Which of 14 crystals that contain copper has a shear modulus of 30 GPa, within 2 GPa, is examined here with LDA in GPAW, the shear modulus being calculated for one candidate at a time. The following table lists the candidates together with their volume per atom, taken from earlier calculations.

\begin{tabular}{lr}
\hline
candidate & volume per atom (Å³) \\
\hline
CuAu3 (Cu3Au type) & 15.5 \\
Al2CuIr (P4/mmm) & 12.9 \\
TiTaCu2 (Heusler) & 13.9 \\
AlNiCu (Imm2) & 11.4 \\
CuBTe2 (I-42d) & 20.4 \\
TiAlCu (I4mm) & 13.6 \\
InCuO2 (R-3m) & 13.2 \\
TiInCu2 (Heusler) & 14.1 \\
TiAlCu2 (Heusler) & 12.8 \\
AlCuPt (Imm2) & 13.1 \\
TiGaCu2 (Heusler) & 12.7 \\
CuIr (P4/mmm) & 12.6 \\
MgCuPdSn (F-43m) & 15.6 \\
NaCuSe (P4/nmm) & 17.6 \\
\hline
\end{tabular}

In earlier results for crystals that contain copper, crystals with a larger volume per atom were mostly found to have a lower shear modulus, and this was taken into account in choosing the next candidate. Calculation of TiGaCu2 as the first candidate yields 54 GPa. The result lies above the target. Accordingly, CuAu3, whose volume per atom of 15.5 Å³ is larger, is calculated next and gives 39 GPa. A linear estimate from the two most recent results suggests a volume per atom of roughly 17.2 Å³. The closest candidate left is NaCuSe, at 17.6 Å³, which yields 24 GPa. To raise the result, a crystal with a smaller volume per atom is selected: MgCuPdSn (15.6 Å³). Its calculation yields 32 GPa. This crystal is therefore the one that was sought, and the search was concluded after four runs.